### Search over biaxial strain in the (110) plane for a chosen product of resistivity and mean free path of In (I4/mmm)

At which biaxial strain in the (110) plane does the product of resistivity and mean free path of In (I4/mmm) come to 6.95 ×10⁻¹⁶ Ω m², within 0.01 ×10⁻¹⁶ Ω m²? This was answered with PBEsol calculations in VASP 6.6.1. Runs were possible only at 0, +0.5, +1 and +1.5 %.

At +0.5 %, the first run gave 7.05 ×10⁻¹⁶ Ω m². The value was above the target. With a single run the direction was unknown, so a second run followed at 0 %, giving 6.95 ×10⁻¹⁶ Ω m². The result fell inside the tolerance, so no further runs were made. The search took two runs.